## Tuning the minimum direct gap of AlAsO3 (R3m) through the pressure

To find the pressure at which AlAsO3 (R3m) attains a minimum direct gap of 4.459 eV, within 0.006 eV, we performed a series of PBE calculations with GPAW. Since runs are possible only at 0, 1.5, 3, 4.5 and 6 GPa, the answer is restricted to these values.

The search started from 0 GPa, which gives a value of 4.516 eV.

With the first run at the edge of the range giving too high a value, the search could continue in one direction only, and the run at 3 GPa then gave 4.455 eV. This value lies within the tolerance, so the search was complete after two runs.